Among 11 crystals of 5 elements, the search looks for one whose mean nearest-neighbour distance comes to 1.88 Å, give or take 0.03 Å, calculating candidates one by one with PBE in the unnamed code.

Each candidate comes with a known mean atomic mass, collected in the table below.

| candidate | mean atomic mass (u) |
|---|---|
| HfSiGeSnO8 (Cmm2) | 43.8 |
| BaSrHfRuO6 (F-43m) | 60.1 |
| Al2GaIn3As3P3 (P31m) | 65.5 |
| ZnBe3TeSe2S (Cm) | 51.3 |
| SnP2H5CI3 (Amm2) | 48.2 |
| Sc2AlGaB2N6 (Cm) | 24.4 |
| KLaZrSnO6 (I4/mmm) | 48.4 |
| MgZnCd2S3O (Pm) | 53.3 |
| GeSnBi2Sb2S8 (P2) | 79.2 |
| Sr4Sn2BiSbP4 (I4mm) | 86.9 |
| Hg4Sn2TeSeS4 (Amm2) | 114.5 |

For crystals of 5 elements, previous calculations show that those with a higher mean atomic mass usually also have a larger mean nearest-neighbour distance, and the search makes use of this trend.

The first candidate is ZnBe3TeSe2S, and its mean nearest-neighbour distance comes out at 2.26 Å.

That is too high, so the next candidate should have a lower mean atomic mass: Sc2AlGaB2N6, with 24.4 u. It gives 1.76 Å.

That is too low, so the next candidate should have a higher mean atomic mass: HfSiGeSnO8, with 43.8 u. It gives 1.88 Å.

This result is close enough to the target of 1.88 Å, which makes this crystal the one sought.